Task: find the pressure at which the mean nearest-neighbour distance of ZrHfN2 (P3m1) reaches 2.2674 Å, within 0.0020 Å. Calculations with MACE-MPA-0 in MACE answer this. Runs are possible only at 0, 3, 6 and 12 GPa.

Starting at 0 GPa yields 2.2774 Å. Current value: too high. It is known that pressure usually brings the atoms closer together. Accordingly, 3 GPa comes next and gives 2.2687 Å. Close enough to 2.2674 Å. The search stops after two runs.